### Screening of films with (0001) faces for a target ionisation energy

Which of 12 films with (0001) faces has an ionisation energy of 5.957 eV within 0.200 eV? Candidates are calculated one after the other with PBE in CP2K. Structures were taken from a prior relaxation with PBEsol.

Values of band gap for each candidate, from earlier calculations, are listed below.

| candidate | crystal structure | film | band gap (eV) |
|---|---|---|---|
| Sr3AlN3(0001) | P6_3/m | 13.3 Å | 0.65 |
| SnO2(0001) | P3_221 | 8.3 Å | 1.88 |
| GeO2(0001) | P3_221 | 7.6 Å | 2.75 |
| TiNiO3(0001) | R-3 | 9.0 Å | 0.82 |
| Sr3GaN3(0001) | P6_3/m | 13.4 Å | 0.72 |
| In2O3(0001) | R-3c | 4.9 Å | 1.25 |
| Sn3N4(0001) | P6_3/m | 6.9 Å | 0.22 |
| MgTiO3(0001) | R-3 | 13.9 Å | 3.59 |
| Si15P2N18(0001) | – | 7 Å, P at the surface | 1.45 |
| AlGa3O6(0001) | – | 9 Å, Al at the surface | 3.11 |
| Sc2O3(0001) | R-3c | 4.7 Å | 2.53 |
| GaInO3(0001) | R-3 | 4.7 Å | 1.37 |

For films with (0001) faces, earlier results indicate that a larger band gap mostly goes with a higher ionisation energy. The next candidate is chosen on this basis.

First run: Sn3N4(0001), with an ionisation energy of 5.323 eV. Since the value is below the target, Sr3AlN3(0001) is chosen next for its larger band gap of 0.65 eV. It yields 3.324 eV. The result for Sr3AlN3(0001) moved away from the target, contrary to the rule of thumb, so the band gap is not the only factor. The search continues. Since the value is below the target, Sc2O3(0001) is chosen next for its larger band gap of 2.53 eV. It yields 3.878 eV. The result falls short of the target. The next candidate has a larger band gap: MgTiO3(0001) (3.59 eV), which gives 5.869 eV. Result: MgTiO3(0001), with 5.869 eV. The target of 5.957 eV is met after four runs.